**Finding the biaxial strain in the (0001) plane that brings HfSnSe2S2 (P-3m1) to a chosen band gap**

We look for the biaxial strain in the (0001) plane that brings the band gap of HfSnSe2S2 (P-3m1) to 0.363 eV, within 0.009 eV, using rSCAN calculations in GPAW. A prior relaxation with r2SCAN+D3(BJ) fixes the crystal structures used here. Each candidate setting must come from this list: -1.5, -1, -0.5 and 0 %.

The first run, at -0.5 %, gives 0.426 eV.

We are above the target but cannot yet tell which way to move, so the next run uses 0 % and returns 0.480 eV.

A linear estimate places the target around -1.08 %. We take the nearest setting, -1 %, and obtain 0.369 eV.

This one is within the tolerance, and the search finishes.